### The biaxial strain in the (100) plane at which IrSnO4 (Cmmm) reaches a target mean nearest-neighbour distance

For IrSnO4 (Cmmm), we search for the biaxial strain in the (100) plane that gives a mean nearest-neighbour distance of 2.0250 Å within 0.0007 Å. The calculations use MACE-MPA-0 in MACE. Calculations are possible at 0, +1, +2 and +3 % and at no intermediate or further settings.

Our first run uses 0 % and returns 2.0202 Å. So far the result is too low, and stretching a crystal usually moves its atoms apart. The search therefore continues with +2 % and obtains 2.0268 Å. A straight line through the two latest results crosses the target near +1.5 %. We therefore calculate at +1 %, the nearest setting, and get 2.0235 Å. Since +1 % and +2 % are adjacent settings whose results lie on either side of 2.0250 Å, and neither lies within the tolerance, the search stops here. It reports +1 % as the closest, with 2.0235 Å, and estimates from a straight line that the target corresponds to about +1.5 %.